Target: a lattice parameter a of 3.189 Å for MgZn2O3 (P6_3mc), with a tolerance of 0.003 Å. We vary the pressure and calculate each case with PBEsol in VASP. Any run has to use one of 0, 3, 6 and 12 GPa. Settings in between are not available.

At 3 GPa the result is 3.236 Å. The current value is too high, and pressure usually shortens the lattice parameters. So the next run uses 6 GPa. The result is 3.218 Å.

A straight line through the last two runs reaches the target at about 10.8 GPa. The nearest available setting is 12 GPa, and it gives 3.188 Å. That is within the tolerance, so the search stops here.